To find the biaxial strain in the (0001) plane that gives Al5Ga5As2C6 (P3m1) a mean nearest-neighbour distance of 2.072 Å (within 0.001 Å), I ran a series of PET-OMat-S calculations in UPET. Only the following settings can be run: -0.5, 0, +0.5 and +1 %.

The first run, at 0 %, gives 2.075 Å. So far the result is too high, and because stretching a crystal usually moves its atoms apart, the search moves to −0.5 %. That run gives 2.071 Å.

That is within tolerance of the target, so the search stops here. For reference, interpolation between the runs puts exactly 2.072 Å at about −0.375 %.